### Screening crystals of space group P4/mmm for a target Young's modulus

The task is to find, among 10 crystals of space group P4/mmm, one whose Young's modulus is 44.9 GPa within 10.0 GPa. Calculations use PET-OMAD-S in UPET, one crystal at a time. Known volume per atom of the candidates, from earlier calculations, is listed below.

| candidate | volume per atom (Å³) |
|---|---|
| Re3MoO12 | 13.27 |
| Sc2AlGa | 18.40 |
| Li2InPb | 20.20 |
| Cs2InAuI6 | 39.59 |
| HfTiC2 | 11.18 |
| Al3Cu2Ir | 13.06 |
| TiTaW2Mo4 | 15.60 |
| Mg2AsH | 16.03 |
| ZrNbCN | 11.49 |
| IrRu | 13.69 |

Earlier results for crystals of space group P4/mmm show that those with a larger volume per atom mostly have a lower Young's modulus. This guides the choice here.

Cs2InAuI6 is run first and yields 29.3 GPa. Too low. Next comes Li2InPb, with a smaller volume per atom of 20.20 Å³, giving 42.2 GPa. That matches the target of 44.9 GPa, so this is the crystal sought. The search ends after two runs.